What share of S replaced by Se puts the lattice parameter a of WMoTeS3 (single layer) at 3.3341 Å? Within 0.0060 Å is good enough. We try settings one by one with Stillinger-Weber in LAMMPS 22 Jul 2025. We can't pick any setting we like. We can run at 0, 33.3, 66.7 and 100 %, and only there.

The first run is at 0 %, and it gives 3.2409 Å. Too low at the extreme setting. So we can drop that end and look only the other way. 33.3 % is next. The result is 3.2863 Å. The straight line through the last two results reaches the target near 68 %. So next is 66.7 %, the closest we have. That gives 3.3300 Å. Close enough to 3.3341 Å. We can stop.